For Bi2TeO2 (I4/mmm), we searched for the shear strain between [100] and [001] yielding a mean nearest-neighbour distance of 2.5306 Å within 0.0010 Å, with each run calculated at the PBEsol level in VASP 6.6.1. Runs can be carried out only at 0, +1.5, +3 and +4.5 %, with no intermediate settings.

Starting at +1.5 %, we obtain 2.5398 Å.

Being too high, this value called for a second run to establish the direction, and at +4.5 % we find 2.5202 Å.

A straight line through the last two runs reaches the target at about +2.9 %. The nearest available setting is +3 %, which gives 2.5301 Å.

This agrees with the target of 2.5306 Å within the tolerance, and the search therefore ends here.